Goal: find the number of layers that brings the band gap of SnO (P4/nmm) to 0.205 eV, give or take 0.090 eV. Method: PBE+D3, code: VASP 6.6.1. We did not relax the structures again here. They come from an earlier relaxation with PBE+D3(BJ). Runs are possible only at 1, 2, 3 and 4 layers.

Our first setting is 2 layers. It gives 1.000 eV. Too high, but one point says nothing about the direction. A second run at 1 layer gives 3.035 eV. We moved in the wrong direction. The next run is at 4 layers, on the other side, and gives 0.236 eV. The result lies within the tolerance, and we stop the search at this point.